Calculations with r2SCAN in GPAW are used to identify the pressure that brings the lattice parameter c of InBN2 (P-4m2) to 4.645 Å, within 0.001 Å. Calculations can be performed only at the following settings: 0, 1.5, 3 and 4.5 GPa.

At 0 GPa, the first run produces a value of 4.652 Å. The result so far is too high. The relation that pressure usually shortens the lattice parameters determines the side on which the search continues, and the calculation at 3 GPa yields 4.638 Å. The last two runs, joined by a straight line, indicate the target at roughly 1.5 GPa. The closest setting that can be used is 1.5 GPa, where the result is 4.645 Å. With this result the target of 4.645 Å is met within the tolerance, and the search is complete.